# How to set the biaxial strain in the (0001) plane so that GaInP2 (R3m) reaches a chosen density

At what biaxial strain in the (0001) plane does GaInP2 (R3m) reach a density of 4.292 g/cm³, to within 0.007 g/cm³? Calculations with PBE in CP2K 2026.2 can settle this. Only the following settings are available for the runs: -0.75, 0, +0.75 and +1.5 %.

The run at +1.5 % is the starting point, and it yields 4.196 g/cm³. The value so far is too low. Since stretching a crystal usually lowers its density, the next setting to try is 0 %, and that gives 4.290 g/cm³. That meets the target within the tolerance, and the search ends here.